Finding the biaxial strain in the (10-10) plane that gives TaNbN2 (P-6m2) the wanted density

We looked for the biaxial strain in the (10-10) plane at which the density of TaNbN2 (P-6m2) comes to 11.78 g/cm³, give or take 0.03 g/cm³. All runs were done with PBEsol in CP2K. We only have calculations at 0, +1.2, +2.4 and +3.6 %, so those are the settings to choose from.

At +3.6 %, the first result is 11.38 g/cm³. So far the result is too low. We know that stretching a crystal usually lowers its density, so the search moves to +2.4 %. That run gives 11.57 g/cm³. A straight line through the last two runs reaches the target at about +1.1 %. The nearest available setting is +1.2 %, which gives 11.76 g/cm³. That is within the tolerance, so the search stops here.